Here we want to know what biaxial strain in the (010) plane brings the density of YSc2AlN4 (C2/m) to 4.700 g/cm³, within a tolerance of 0.010 g/cm³. Each step is a calculation with PBEsol using VASP 6.6.1. In this tutorial, the only settings we can run are -1, 0, +1 and +2 %.

Our first try is at 0 %, and it gives 4.775 g/cm³. So far the value is too high. Since stretching a crystal usually lowers its density, the next setting should lie on the side this points to, so we try +2 %. It gives 4.633 g/cm³. Using a straight line through the two latest results, the estimate is about +1.1 %. The closest setting we can use is +1 %, and it yields 4.704 g/cm³. That is within the tolerance of the target, so the search is finished.